Selecting by minimum direct gap among crystals of space group I-42m

The task is to identify, from 11 crystals of space group I-42m, a crystal whose minimum direct gap equals 1.092 eV within 0.090 eV. I proceed candidate by candidate, calculating the minimum direct gap with PBEsol in the unnamed code.

The table below gives the mean nearest-neighbour distance for each candidate, as obtained in earlier calculations.

| candidate | mean nearest-neighbour distance (Å) |
|---|---|
| Cs3NbO8 | 1.8873 |
| ZrHf3O8 | 2.0627 |
| Mg2AlAgTe4 | 2.6830 |
| Ca2GaAgTe4 | 2.7518 |
| Zr3HfS8 | 2.5027 |
| Mg2AlAuTe4 | 2.6804 |
| Mg2GaAgS4 | 2.3516 |
| ZnGa2S4 | 2.2957 |
| Zn2GaCuTe4 | 2.5781 |
| Mg2ZnCdSe4 | 2.5013 |
| CdAg2SiTe4 | 2.6264 |

To choose among the candidates, I rely on a trend seen in earlier results for crystals of space group I-42m: where the mean nearest-neighbour distance is larger, the minimum direct gap is mostly smaller.

The search starts with CdAg2SiTe4. Its minimum direct gap is 0.229 eV. Since the value falls short of the target, the next candidate should have a smaller mean nearest-neighbour distance. I chose Mg2GaAgS4 (2.3516 Å) and obtained 2.055 eV. A linear estimate from the last two results places the target near a mean nearest-neighbour distance of 2.4965 Å. The closest remaining candidate is Mg2ZnCdSe4 (2.5013 Å), which gives 1.589 eV. As the value is too high, I went on to Zn2GaCuTe4, whose mean nearest-neighbour distance of 2.5781 Å is larger. The calculation gives 0.699 eV. The straight line through the previous two points meets the target at a mean nearest-neighbour distance near 2.5442 Å. I chose Zr3HfS8, at 2.5027 Å, as the nearest remaining candidate and found 1.006 eV. With this, I have found the crystal sought. The search took five runs.